### Setting the biaxial strain in the (0001) plane to get the target volume per atom for Zn5Se4S (R3m)

The question was what biaxial strain in the (0001) plane brings the volume per atom of Zn5Se4S (R3m) to 22.46 Å³, give or take 0.02 Å³. I searched for the answer with Stillinger-Weber in LAMMPS 22 Jul 2025. I can't choose the setting freely. The runs can be done at -0.5, 0, +0.5 and +1 % and at no other values.

At 0 %, the first result was 22.21 Å³. The last result was too low, and since stretching a crystal usually gives it more volume, +1 % was the sensible next setting. That run gave 22.47 Å³. That falls within the tolerance, so I did not need further runs. It took two runs in all.